## Finding the biaxial strain in the (10-10) plane that gives GaCuO2 (R-3m) a chosen volume per atom

The question is which biaxial strain in the (10-10) plane brings the volume per atom of GaCuO2 (R-3m) to 10.68 Å³, within 0.01 Å³. Runs with LDA in SIESTA 5.4.2 are used to find it. The calculations are available only at the following settings: -0.5, 0, +0.5 and +1 %.

At 0 %, the result is 10.62 Å³. It is known that stretching a crystal usually gives it more volume. With the current value too low, this fixes the side on which the next setting lies. The run at +1 % gave 10.74 Å³. Following a straight line through the two latest results, the target should lie near +0.50 %. The run is made at +0.5 % and yields 10.68 Å³. At +0.5 %, the value 10.68 Å³ lies within the tolerance. The search ends after three runs.